Among 12 crystals that contain iron, we looked for a crystal whose density of states near the Fermi level came to 0.426 states/eV per atom, to within 0.030 states/eV per atom, running LDA in Quantum ESPRESSO for one candidate at a time. The structures we used had already been relaxed with rev-vdW-DF2, a different method from the one used here.

The table below gave the mean atomic mass of each candidate, known before the search started.

```
candidate  structure  mean atomic mass (u)
FeCl2      CdI2 type                    42
FeTe2       P6_3/mmc                   104
CrFeCl4           Cm                    42
LiFeH4          Cmmm                    11
FeBN2          P-3m1                    24
Fe2AsCl         P4mm                    56
FeCl2           R-3m                    42
FeCoTe2        P-4m2                    92
CrFeI4            Cm                   103
FeCl3       P6_3/mcm                    41
Ga2FeS4        P-3m1                    46
FeCuI4          P2/m                   104
```

Earlier work on crystals that contain iron had shown that a higher mean atomic mass mostly meant a higher density of states near the Fermi level, so we chose accordingly.

The first candidate was FeCuI4, and its density of states near the Fermi level came out as 1.057 states/eV per atom.

Since the result was above the target, we moved to a lower mean atomic mass and took LiFeH4 (11 u), which gave 0.416 states/eV per atom.

So this was the crystal we had been looking for.